Calculations with PBEsol in the unnamed code are used to find the share of Cu replaced by Nb at which Al2Cu (I4/mcm) has a lattice parameter c of 5.0882 Å, within 0.0100 Å. Calculations can be carried out at 0, 6.25, 12.5 and 25 % and at no other settings.

The first run, at 6.25 %, gives 4.8198 Å. A second run at 0 % is needed, because the first value is too low and one run gives no direction. It yields 4.7883 Å.

The last step went the wrong way, so 12.5 %, on the other side, is run next. It gives 4.9075 Å. By linear estimate, the target should be reached at about 31.4 %. The next run is therefore made at 25 %, which gives 5.0849 Å. At 25 %, the value of 5.0849 Å lies within the tolerance of the target, and the search is ended after four runs.